Target: minimum direct gap of 3.16 eV (tolerance 0.10 eV). Candidates: 11 crystals that contain zinc. Method: LDA, SIESTA 5.4.2, one candidate per run. Before the property calculations, each structure was relaxed with r2SCAN.

The candidates and their known mean atomic mass:

| candidate | mean atomic mass (u) |
|---|---|
| ZnAl2O4 (spinel) | 26.19 |
| Zn2CdHg3Se3S3 (P31m) | 98.17 |
| ZnRh2O4 (spinel) | 47.89 |
| Mg2ZnHgTe3S (Pmm2) | 91.18 |
| ZnAlGaO4 (I-4) | 32.30 |
| MgZnO2 (I4_1/amd) | 30.42 |
| MgZn3O4 (Pmmm) | 35.56 |
| ZnAlGaSe4 (I-4) | 68.28 |
| Zn5PbS6 (P3m1) | 60.54 |
| MgZnCd3Te5 (R3m) | 106.49 |
| ScZn4AlO7 (P6_3/mmc) | 34.27 |

For crystals that contain zinc, earlier results indicate that the minimum direct gap is mostly smaller where the mean atomic mass is higher. Candidates are selected accordingly. Candidate 1: Mg2ZnHgTe3S, result 0.66 eV. Below target. A candidate with a lower mean atomic mass is taken: ZnAlGaO4, mean atomic mass = 32.30 u, giving 2.91 eV. The result falls short of the target. The next choice, ZnAl2O4, has a lower mean atomic mass of 26.19 u and gives 4.19 eV. Fitting a straight line to the last two points gives a mean atomic mass of about 31.11 u. MgZnO2, at 30.42 u, is the nearest match left. It yields 3.13 eV. This crystal fits the search, which ends after four runs.